Setting the maximum gap near the Fermi level of HfO2 (Pca2_1): a search over share of Hf replaced by Y

At which share of Hf replaced by Y does the maximum gap near the Fermi level of HfO2 (Pca2_1) reach 4.31 eV, within 0.01 eV? This is answered with BEEF-vdW calculations in VASP. The available settings are limited to 0, 6.25, 12.5 and 25 %.

The first run, at 6.25 %, gives 4.41 eV. Too high. With one run the direction is unknown, so a second run is made at 12.5 %: 4.38 eV. By a linear estimate the target lies at about 27.1 %. The next run is at the nearest available setting, 25 %: 4.31 eV. The target was 4.31 eV. This result is within tolerance, and the search stops here.

Runs, in order of execution:

\begin{tabular}{lr}
\hline
share replaced (\%) & max. gap near the Fermi level (eV) \\
\hline
6.25 & 4.41 \\
12.5 & 4.38 \\
25 & 4.31 \\
\hline
\end{tabular}